The aim is to find the biaxial strain in the (001) plane at which the mean nearest-neighbour distance of SrAg2Si2 (I4/mmm) equals 2.6448 Å to within 0.0020 Å. Calculations were performed with PET-OMAD-S in UPET 0.3.1. Calculations are available only at -2, -1, 0, +1 and +2 %.

The first run, at -1 %, gives 2.6217 Å. The value obtained so far is too low, and stretching a crystal usually moves its atoms apart. The search therefore moved to +1 %, where the result is 2.6369 Å. A linear estimate based on the last two runs gives about +2.0 %. Of the available settings, +2 % is closest. It yields 2.6461 Å. With this result inside the tolerance, the search is complete. It required three runs.